Which of these 9 crystals of space group P-6m2 comes to a density of 1.6 g/cm³ within 0.2 g/cm³? Candidates are taken one at a time, with PBE calculations in the unnamed plane-wave code. The mean atomic mass is available for all the candidates, as follows.

| candidate | mean atomic mass (u) |
|---|---|
| Ti2InB2 | 46.43 |
| Zn2SiN3 | 33.48 |
| Mg7Se | 31.14 |
| Ni2Pt3 | 140.53 |
| Si3B4 | 18.21 |
| CsHfS2 | 93.88 |
| ScSbSe3 | 80.73 |
| YZr2O2 | 60.67 |
| Ti3Se | 55.64 |

Among crystals of space group P-6m2, a higher mean atomic mass has mostly gone with a higher density in earlier results. The search uses this as a guide. First up is ScSbSe3, which gives 5.3 g/cm³. That is too high, so a crystal with a lower mean atomic mass is next: Ti2InB2, whose mean atomic mass is 46.43 u. It gives 5.9 g/cm³. The rule of thumb fails for Ti2InB2, whose result is further off than before. So more than mean atomic mass is at work here. Carrying on. Since that is too high, Mg7Se is run next for its lower mean atomic mass (31.14 u). It gives 2.3 g/cm³. Above target, hence a candidate with a lower mean atomic mass: Si3B4, with 18.21 u, giving 1.6 g/cm³. That is the one. Four runs in all.